At what share of Sn replaced by Pb does the mean nearest-neighbour distance of Ge2Sn3C (I-4m2) reach 2.5067 Å, within 0.0030 Å? We answer this with PET-OMAD-S calculations in UPET 0.3.1. Only a fixed set of settings can be run: 0, 16.7, 66.7, 83.3 and 100 %.

Our first setting is 100 %. It gives 2.5484 Å.

Since the first setting was at the end of the list and gave a value that is too high, the remaining settings all lie on one side. We take 83.3 %. The result is 2.5070 Å. Good, that is within the tolerance. No more runs are needed.